Finding the biaxial strain in the (010) plane that gives Cu2GeSe3 (Imm2) a chosen mean nearest-neighbour distance

The question here is which biaxial strain in the (010) plane sets the mean nearest-neighbour distance of Cu2GeSe3 (Imm2) to 2.374 Å, within 0.001 Å, and we answer it with HSE12s calculations in the unnamed code. The available settings are -1, -0.5, 0, +0.5 and +1 %, and no others.

The first run, at 0 %, gives 2.381 Å. The value so far is too high. Since stretching a crystal usually moves its atoms apart, the next run moves to -1 %, which gives 2.374 Å. This is close enough to the target of 2.374 Å, which ends the search after two runs.